### Biaxial strain in the (001) plane needed for the target density of BaSrTi2O6 (Cm)

Goal: the biaxial strain in the (001) plane at which the density of BaSrTi2O6 (Cm) reaches 5.36 g/cm³, within 0.01 g/cm³. Calculations with r2SCAN in the unnamed code answer this. At present, runs can be done only at 0, +1.5, +3 and +4.5 %.

At +1.5 %, the first run gives 5.47 g/cm³. So far the result is too high, and stretching a crystal usually lowers its density. The search therefore moves to +4.5 %, giving 5.26 g/cm³.

A linear estimate from the last two runs puts the target near +3.1 %. We run at +3 %, the closest available setting, and get 5.36 g/cm³. This is within tolerance of the target, so the search ends.